# Identification of a crystal with a target density among crystals of space group P4/mmm that contain oxygen

For a set of 16 crystals of space group P4/mmm that contain oxygen, a candidate with a density of 5.7 g/cm³, within 0.1 g/cm³, was sought. The calculations were performed with UPET and PET-OMat-S, one candidate at a time. Values of the mean atomic mass, available for all candidates beforehand, are collected below.

```
candidate,mean atomic mass (u)
Ba2NbSnO6,58.23
MnCuPb2O4,74.61
ZrHfPb2O6,78.01
BaSr2Ti3O9,40.01
La2VCuO6,48.83
La2FeCoO6,48.86
Ba2VBiO6,63.06
SrLuFe2O5,50.47
La2YScO6,50.77
Mg2ZnCdO4,36.30
LiScZn2O4,30.83
La3Al2RuO9,47.72
Sr2TiRuO6,42.02
KTi2AlO6,25.78
SrRuO3,47.34
YBi2IO4,87.22
```

Among crystals of space group P4/mmm that contain oxygen, a higher mean atomic mass has been found in earlier results to go mostly with a higher density, and the selection was guided accordingly. A value of 7.7 g/cm³ was obtained for the first candidate, YBi2IO4. Since the value exceeded the target, Ba2NbSnO6, with a lower mean atomic mass of 58.23 u, was calculated next, yielding 6.5 g/cm³. Fitting a straight line to the last two results pointed to a mean atomic mass of about 38.90 u. Next was BaSr2Ti3O9, with 40.01 u, the nearest available. Result: 5.3 g/cm³. According to a linear estimate, the target corresponded to a mean atomic mass of about 46.08 u. The next candidate was SrRuO3 (47.34 u), which gave 6.3 g/cm³. A straight line through the last two results put the target at a mean atomic mass of about 42.94 u. Of the candidates left, Sr2TiRuO6 came nearest, at 42.02 u, and gave 5.7 g/cm³. Agreement within the tolerance was thereby obtained, and the search among the crystals was ended after five runs.